On the strain along [110] under uniaxial stress required for a prescribed product of resistivity and mean free path of YMg (CsCl type)

For YMg (CsCl type), the strain along [110] under uniaxial stress is sought at which the product of resistivity and mean free path comes to 11.48 ×10⁻¹⁶ Ω m², with a tolerance of 0.02 ×10⁻¹⁶ Ω m². The runs are PBEsol calculations performed in the unnamed code. The available runs are restricted to 0, +0.8, +1.6 and +2.4 %, and no intermediate settings can be computed.

At 0 %, the first calculation yields 11.27 ×10⁻¹⁶ Ω m². The search began at an extreme of the available settings. The value obtained there was too low, which leaves only settings on one side. Of these, +1.6 % is taken next and gives 11.47 ×10⁻¹⁶ Ω m². With this result inside the tolerance, the search ends.